Tuning the volume per atom of W2TeO9 (Cmmm) by strain along [001] under uniaxial stress

This section finds the strain along [001] under uniaxial stress at which the volume per atom of W2TeO9 (Cmmm) comes to 15.15 Å³, within 0.03 Å³, using calculations with PET-OMat-S in UPET. Calculations are available only at -3.6, -2.4, -1.2 and 0 %.

The first run, at 0 %, gives 15.39 Å³.

The value found up to this point is too high. Stretching a crystal usually gives it more volume, so the search moves to −1.2 %, where the result is 15.22 Å³.

The value came closer but not close enough, so the search continues further, at −2.4 %. It gives 15.05 Å³.

The settings −2.4 % and −1.2 % are neighbours, and the target of 15.15 Å³ lies between their results, yet neither result falls within the tolerance. The closer of the two is −1.2 %, with 15.22 Å³. A straight line between the two results would reach the target at about −1.7 %.